Which of 11 crystals of four elements has an effective electron mass of 0.845 mₑ, within 0.030 mₑ? We answer this by calculating the effective electron mass with vdW-DF-C09 in SIESTA 5.4.2, one candidate after the other.

Earlier calculations give the band gap of each candidate, listed in the table below.

| candidate | structure | band gap (eV) |
|---|---|---|
| ZrHfSeO3 | Pmm2 | 0.98 |
| Al2CuAsSe2 | I-4m2 | 0.76 |
| MgZnCd2Te4 | Cm | 1.15 |
| NaTi2BiO6 | P4/mmm | 1.98 |
| Ge2Bi2Te4S | R3m | 0.41 |
| Mg2HfTiO6 | Fm-3m | 1.25 |
| ZrHf2SnO8 | P1 | 3.14 |
| ScAlIn2O6 | R3 | 2.48 |
| KNaZn2F6 | Fm-3m | 3.86 |
| LaTa2AlO8 | Cm | 3.06 |
| AlGaIn2O6 | P-6m2 | 1.59 |

For crystals of four elements, earlier results suggest that the effective electron mass is mostly larger when the band gap is larger. The choice of candidates follows this trend.

For the first candidate, Mg2HfTiO6, the calculation gives 0.277 mₑ.

That is too low, so the next candidate has a larger band gap: LaTa2AlO8, with 3.06 eV. It gives 0.858 mₑ.

Its result is within the tolerance, so the search stops here with this crystal as the answer.